**Protocol: setting the band gap of Zr3HfO8 (Pmm2) through the strain along [001] under uniaxial stress**

The question here is which strain along [001] under uniaxial stress gives Zr3HfO8 (Pmm2) a band gap of 4.160 eV, to within 0.010 eV. Calculations with PBEsol, run in GPAW 26.7.0, are used to answer it. Calculations are available only at the following settings: -1.2, 0, +1.2 and +2.4 %.

A first calculation at 0 % returns 4.080 eV. Since the result is too low and the direction of change is not yet known, a second setting, +2.4 %, is tested. It gives 4.162 eV. This value satisfies the tolerance, so the protocol stops at this point.